Crystals of space group I-42m: selection by formation energy

Task: find which of 11 crystals of space group I-42m has a formation energy of -2.53 eV/atom, within 0.09 eV/atom. The formation energy is calculated for one candidate at a time with r2SCAN in VASP.

The candidates and their mean nearest-neighbour distances, as obtained in earlier calculations, are listed here.

| candidate | mean nearest-neighbour distance (Å) |
|---|---|
| ZrNb2GeO8 | 1.93 |
| NaAlHg2S4 | 2.39 |
| NaLaTi2O6 | 2.06 |
| Zr4HF3 | 2.04 |
| KNb2BiO6 | 2.15 |
| BeAg2GeS4 | 2.26 |
| NbV8MoSi6 | 2.45 |
| Hf2InAgO6 | 2.14 |
| ZrZnCu2Se4 | 2.45 |
| VCu3O4 | 1.86 |
| Cu2HgPbTe4 | 2.66 |

For crystals of space group I-42m, earlier results link a larger mean nearest-neighbour distance to a mostly higher formation energy. The next candidate is chosen on that basis. The first candidate is NaAlHg2S4. Its formation energy comes out as -0.80 eV/atom. Too high. Moving to a smaller mean nearest-neighbour distance, NaLaTi2O6 (2.06 Å) is calculated and yields -3.37 eV/atom. Fitting a straight line to the last two results gives a mean nearest-neighbour distance near 2.17 Å. KNb2BiO6, with 2.15 Å, is closest among those left and returns -2.34 eV/atom. A straight line through the two latest points meets the target near a mean nearest-neighbour distance of 2.13 Å, so Hf2InAgO6 (2.14 Å) is chosen. Result: -2.66 eV/atom. Search stopped. Judging by the results and the rule that guided the search, the mean nearest-neighbour distance of the wanted crystal should lie between 2.14 Å and 2.15 Å. None of the candidates left untried has a mean nearest-neighbour distance in that range. The closest result came from Hf2InAgO6, at -2.66 eV/atom. In total, four runs were made.